Finding a suitable band gap among crystals of space group R3m that contain selenium

The question addressed here is which of 14 crystals of space group R3m that contain selenium reaches a band gap of 0.399 eV, allowing a deviation of 0.090 eV. Candidates were calculated singly with r2SCAN in the unnamed plane-wave code. The table below lists the mean atomic mass of each candidate, which is already known.

```
candidate     mean atomic mass (u)
GaCdSbSe                     95.72
MnInAsSe                     80.91
Zn2Cd2SeS3                   66.34
GeSnTeSe                     99.48
MgZn3SeS3                    49.45
Hg5Te2Se3                   149.51
CaInAsSe                     77.20
MgCd4Te4Se                  106.33
Mg2Zn3SeS4                   45.20
Cd2SeS                       83.96
Zn3Cd2Te3Se2                 96.17
GeSn4Te4Se                  113.68
Zn3CdSeS3                    60.46
Hg5Te3Se2                   154.37
```

Within crystals of space group R3m that contain selenium, the mean atomic mass and the band gap have mostly moved in opposite directions in earlier results, those with a higher mean atomic mass having a smaller band gap. The next candidate is chosen accordingly. The first candidate is Hg5Te2Se3, whose band gap comes out as 0.000 eV. As the result falls short of the target, the search moves to a lower mean atomic mass. The next candidate, GeSn4Te4Se (113.68 u), yields 0.375 eV. This is the crystal that was looked for, and the search concludes after two runs.